The goal is to find the share of As replaced by Bi at which the lattice parameter a for LiMgAs (half-Heusler) comes to 6.209 Å, within 0.030 Å. I ran PBEsol calculations in SIESTA at several settings. We can only run at 0, 25, 50, 75 and 100 %, which means the closest match among those is the best we can report.

I started at 75 % and got 6.642 Å.
That's too high, and from one run there's no telling which way to go, so the second run is at 50 %. It gives 6.491 Å.
A straight-line fit to the last two runs points to about 3 %. The nearest setting is 0 %, with a result of 6.189 Å.
That sits within the tolerance of the target, so no further runs are needed. Total: three runs.